Which pressure gives Ga2InBN4 (Cm) a band gap of 1.165 eV, within 0.010 eV? Runs with PBEsol in SIESTA settle it. The available settings are 0, 5, 10 and 20 GPa, and no others can be run.

The search starts at 0 GPa, with a result of 1.096 eV. Starting at the extreme setting left a value that is too low. Every remaining setting lies on one side. The next run uses 5 GPa and gives 1.160 eV. This is within the tolerance of the target, so the search ends.